The aim is to find the pressure that brings the lattice parameter a of TiCu4S4 (I-42m) to 5.20 Å within 0.01 Å, using LDA calculations performed in SIESTA. The available runs are restricted to the settings 0, 5, 10 and 20 GPa.

A first calculation at 0 GPa gives 5.33 Å.

The last value was too high. Because pressure usually shortens the lattice parameters, the search continued at 5 GPa, where the value is 5.26 Å.

A linear estimate from the last two runs places the target near 9.3 GPa. The closest setting available, 10 GPa, yields 5.20 Å.

This meets the target within the tolerance, and the search is concluded.